For Ge3SnO8 (P2), the aim is a lattice parameter b of 5.5607 Å, within 0.0100 Å, and the share of Ge replaced by Hf needed for it is sought through calculations with r2SCAN in VASP. Runs could be performed at 0, 33.3, 66.7 and 100 % and at no other settings.

The first run, at 100 %, gives 5.7188 Å. With the first run placed at the extreme end of the range and its result too high, the search could only move in one direction. 33.3 % was therefore tried next, giving 5.5349 Å. The runs at 33.3 % and 100 % lie on either side of the target. At 66.7 %, between them, the value is 5.5624 Å. The target is reached at 66.7 %, which gives 5.5624 Å.